This search looked for the biaxial strain in the (001) plane that brought the band gap of GaB2N3 (Imm2) to 2.835 eV, with a tolerance of 0.020 eV, using PBEsol in FLEUR. Calculations could be carried out only at -1.6, -0.8, 0, +0.8 and +1.6 %.

At 0 %, the first run gave 2.783 eV. Being too low, the first result alone did not indicate which way to move. A second run at -0.8 % gave 2.685 eV. The last two runs, joined by a straight line, pointed to about +0.42 %. At +0.8 %, the closest available setting, the result was 2.879 eV. The workflow stopped without success. Neither 0 % nor +0.8 %, adjacent among the available settings, gave a result within the tolerance, although the target of 2.835 eV lay between them. +0.8 % was the closer, giving 2.879 eV. A linear estimate put the matching setting at about +0.43 %.